Target lattice parameter a of V3Sb2 (R-3m): scan over share of Sb replaced by Bi

Calculations with PBEsol in VASP were used to find the share of Sb replaced by Bi giving V3Sb2 (R-3m) a lattice parameter a of 5.5030 Å, within 0.0080 Å. The set of settings was fixed in advance at 0, 25, 50, 75 and 100 %, so runs could be made at these values only.

The first run, at 50 %, gave 5.5745 Å. The result exceeded the target, but a single run gave no direction. A second run at 75 % gave 5.5875 Å. The direction was wrong. The next run was placed on the other side, at 0 %, and gave 5.4490 Å. A straight line through the last two runs reached the target at about 29 %. The nearest setting available, 25 %, gave 5.5060 Å. That met the target of 5.5030 Å within the tolerance, so the search stopped.